## Finding the thickness of a film with (10-10) faces at which ZnS (wurtzite) reaches a target minimum direct gap

Which thickness of a film with (10-10) faces gives ZnS (wurtzite) a minimum direct gap of 2.43 eV? We accept results within 0.01 eV. The calculations use GPAW 26.7.0 with PBE. We did not relax the structures again. They had been relaxed with PBEsol before. We can only run the calculation at 6.6, 9.8, 13.1 and 16.4 Å. No other settings are available.

We start at 13.1 Å. The result is 2.32 eV. This lies below the target. A second run at 9.8 Å shows the direction. It gives 2.35 eV. The step helped, but too little. A run further on, at 6.6 Å, gives 2.43 eV. The value matches 2.43 eV within the tolerance, and no further run is needed.

The next table gives every run from this text, from first to last.

| thickness (Å) | minimum direct gap (eV) |
|---|---|
| 13.1 | 2.32 |
| 9.8 | 2.35 |
| 6.6 | 2.43 |